### Search among crystals of space group Pmmm for a given density

Among 12 crystals of space group Pmmm, one is sought whose density lies within 0.400 g/cm³ of 6.201 g/cm³. The density is obtained candidate by candidate from r2SCAN calculations in VASP.

The candidates and their known mean atomic masses are listed here.

```json
[
  {"candidate": "NiPtIr2", "mean atomic mass (u)": 159.6},
  {"candidate": "NiAuPd4Sn2", "mean atomic mass (u)": 114.8},
  {"candidate": "Cs2CdPbBr3Cl3", "mean atomic mass (u)": 93.1},
  {"candidate": "Ca3PbSe4", "mean atomic mass (u)": 80.4},
  {"candidate": "CsGeI2Br", "mean atomic mass (u)": 107.8},
  {"candidate": "Mg2Zn3CdO6", "mean atomic mass (u)": 37.8},
  {"candidate": "FeCoPdPt", "mean atomic mass (u)": 104.1},
  {"candidate": "Hf2AlPt", "mean atomic mass (u)": 144.8},
  {"candidate": "Hf2SiGe", "mean atomic mass (u)": 114.4},
  {"candidate": "ZrSiGeSnO8", "mean atomic mass (u)": 36.6},
  {"candidate": "LiLaCdSbAs", "mean atomic mass (u)": 91.0},
  {"candidate": "Ti4Al7Pt", "mean atomic mass (u)": 48.0}
]
```

Earlier results for crystals of space group Pmmm show that those with a higher mean atomic mass mostly have a higher density. This guides the choice of candidate.

The first calculation, for Ti4Al7Pt, yields 5.122 g/cm³.

The result falls short of the target. The next candidate is therefore Ca3PbSe4, whose mean atomic mass is higher at 80.4 u, and it yields 4.904 g/cm³.

The result for Ca3PbSe4 moved away from the target, against the rule of thumb, so the mean atomic mass evidently does not decide the matter alone. With the result below the target, LiLaCdSbAs follows, having a mean atomic mass of 91.0 u, which is higher. Its result is 6.269 g/cm³.

The target is met by LiLaCdSbAs, at 6.269 g/cm³, after three runs.